The target was a density of 5.916 g/cm³, within 0.050 g/cm³, for Cu2O (Pn-3m), to be reached by choosing the share of O replaced by Se. The calculations were done with PBEsol in the unnamed plane-wave code. The settings open to the runs were limited to 0, 25, 50 and 75 %.

The search began at 50 %, which gave 5.710 g/cm³.

The value was below the target. With only one run the direction was unknown, so a second run followed at 25 %, giving 5.902 g/cm³.

The target of 5.916 g/cm³ was reached at 25 %, with 5.902 g/cm³, after two runs.